I searched for the biaxial strain in the (0001) plane at which the volume per atom of K4HgP2 (R-3m) comes to 35.71 Å³, with a tolerance of 0.07 Å³, running MACE-MPA-0 in MACE. The only settings I can do runs at are 0, +0.8, +1.6 and +2.4 %.

I started at 0 % and got 35.24 Å³. The result so far is too low, and stretching a crystal usually gives it more volume. That points to +0.8 %, and the run there gave 35.69 Å³. That meets the target within the tolerance, after two runs.